**Selection among crystals of space group Cm by effective electron mass**

The task is to find, among 13 crystals of space group Cm, one with an effective electron mass within 0.02 mₑ of 0.16 mₑ. Each candidate requires a separate LDA calculation in CP2K 2026.2. The geometries were taken from a prior relaxation with PBE. For each candidate, the minimum direct gap is available from earlier calculations. The values are these:

| candidate | minimum direct gap (eV) |
|---|---|
| Ga3InN4 | 0.82 |
| AlGaO3 | 2.88 |
| AlGaIn2O6 | 1.31 |
| MgZn2GeO4 | 1.86 |
| Al5GaN6 | 3.62 |
| Zn6Te5S | 0.62 |
| ScAl3In4N8 | 0.99 |
| YAlGa2N4 | 1.91 |
| Al4GaSb5 | 0.82 |
| Sc2AlIn2BN6 | 1.42 |
| BiSb3Te4Se2 | 0.44 |
| Cd4B3SbO10 | 2.53 |
| Al3In4BN8 | 0.76 |

Among crystals of space group Cm, a larger minimum direct gap has in earlier results mostly gone with a larger effective electron mass. The choice of candidates follows this rule. Calculation begins with MgZn2GeO4, which gives 0.66 mₑ. Too high. Next: Zn6Te5S, with a smaller minimum direct gap (0.62 eV). Result: 0.09 mₑ. A straight line through the last two results puts the target at a minimum direct gap of about 0.77 eV. Of the crystals left, Al3In4BN8 comes nearest, with 0.76 eV, and gives 0.16 mₑ. With this result the crystal matches the target of 0.16 mₑ within the tolerance, and the search stops.